Setting the volume per atom of Co2NiPdGe4 (Pm) through the biaxial strain in the (001) plane

At what biaxial strain in the (001) plane does the volume per atom of Co2NiPdGe4 (Pm) reach 13.89 Å³, to within 0.01 Å³? This is answered with a series of PBEsol calculations in SIESTA. The permitted settings are fixed at -0.75, 0, +0.75 and +1.5 %, and no other values can be requested.

We start at 0 %, which gives 13.72 Å³. Because stretching a crystal usually gives it more volume and the current value is too low, the workflow selects +1.5 % as the next setting. It returns 13.89 Å³. With this value inside the tolerance, the workflow finishes.